A target band gap among crystals that contain zinc

Here we have 12 crystals that contain zinc, and we want the one whose band gap is 2.070 eV, give or take 0.100 eV. The band gap of each candidate gets calculated with PBEsol+U in VASP, one after the other. For the structures, we used ones already relaxed with r2SCAN, a separate method from the one used here. Here is the mean atomic mass of each candidate, which is already known:

```
candidate   structure  mean atomic mass (u)
Zr2TiZn3N6       P31m                    43
ZnO               R3m                    41
ZnSnO2             Pm                    54
ZnS               R3m                    49
Zn2BeSe2S        P3m1                    55
ZnGa2O4        spinel                    38
Mg2ZnO3         P-3m1                    27
MgZn2O3          P3m1                    34
ZnCdO2         Pmn2_1                    52
ZnAl2O4        spinel                    26
Li2ZnSnS4          Pc                    41
ZnBeTe2         P-4m2                    82
```

Earlier results for crystals that contain zinc show that those with a higher mean atomic mass mostly have a smaller band gap, so we use that to choose. The first candidate is ZnGa2O4, and it gives 2.735 eV. The result exceeds the target, and the search turns to a higher mean atomic mass. The choice is ZnS, at 49 u, which yields 2.537 eV. The value is too high. A crystal with a higher mean atomic mass is taken next, Zn2BeSe2S (55 u), and gives 2.052 eV. This is the crystal that meets 2.070 eV, and we stop.